Among 8 crystals of space group Imm2, one with a volume per atom of 9.4 Å³ (tolerance 0.6 Å³) is sought. Each candidate is calculated in turn with vdW-DF-cx in VASP.

Each candidate's mean atomic mass is known beforehand and given below.

| candidate | mean atomic mass (u) |
|---|---|
| TaNbN2 | 75.5 |
| Si3Ge5Sn2 | 68.5 |
| TiTaN2 | 64.2 |
| TaCrN2 | 65.2 |
| HfSi2GeO8 | 36.3 |
| Mg6SiGeSn | 40.6 |
| TaMoN2 | 76.2 |
| GeSn | 95.7 |

Earlier results for crystals of space group Imm2 show that those with a higher mean atomic mass mostly have a larger volume per atom. This guides the choice.

GeSn comes first and yields 29.2 Å³. Too high. Next is HfSi2GeO8, whose mean atomic mass is lower (36.3 u). Result: 9.5 Å³. This matches 9.4 Å³ within the tolerance, so this crystal is the one looked for.